For AlP (zinc blende), the question is which pressure yields a mean nearest-neighbour distance of 2.3841 Å, within 0.0020 Å. The answer is sought through PBE calculations performed with VASP. The runs were restricted to 0, 1.5, 3 and 4.5 GPa, and no other settings can be evaluated.

The run at 3 GPa returns 2.3573 Å.

At this stage the result is too low. It is known that pressure usually brings the atoms closer together. The search therefore moves to 0 GPa, where the value is 2.3840 Å.

The value is sufficiently close to the target of 2.3841 Å, and the search is complete after two runs.